We look for the share of Ge replaced by Si that gives Ge (diamond) a lattice parameter a of 5.551 Å, within 0.010 Å, using PBEsol calculations in GPAW. Keep in mind that calculations are possible at 0, 37.5, 50, 87.5 and 100 % only.

A first calculation at 87.5 % yields 5.468 Å.

Next, to find out which way to move from a value that is too low, we run at 50 %: 5.557 Å.

With this, the result is within the tolerance and we stop after two runs.

Between the runs, an interpolation puts the exact value of 5.551 Å at about 52.5 %.